Using RPBE in SIESTA, we calculate the density of states near the Fermi level of 12 crystals that contain gallium one at a time until one reaches 0.35 states/eV per atom, within 0.02 states/eV per atom. Before these calculations, we relax the crystal structures with PBEsol.

The mean atomic mass is known for all candidates. The table collects it.

```
candidate,structure,mean atomic mass (u)
GaInSb2,Pmmn,107.0
GaNi2As,Pmc2_1,65.5
CsGaRe2O6,P4/mmm,67.1
AlGa,R-3m,48.4
Ga2SbP3,I-4m2,59.0
GaNi,CsCl type,64.2
GaPt3,Cu3Au type,163.7
Li2AlGa2As,P3m1,42.5
AlGaAu,R-3m,97.9
GaNi2Bi,Pmc2_1,99.0
Li3Ga2,R-3m,32.1
Ga2CdSiO6,P-6m2,37.6
```

Earlier results for crystals that contain gallium show that those with a higher mean atomic mass mostly have a higher density of states near the Fermi level. We use this to guide the choice. The first candidate is GaInSb2. It gives 0.39 states/eV per atom. Since the value lies above the target, we move to a lower mean atomic mass and take AlGaAu, at 97.9 u. It yields 0.28 states/eV per atom. Joining the last two results with a straight line, we expect the target near a mean atomic mass of 103.7 u. The nearest candidate left is GaNi2Bi, with 99.0 u. It yields 0.34 states/eV per atom. The result lies within the tolerance of the target, which makes this the crystal we seek.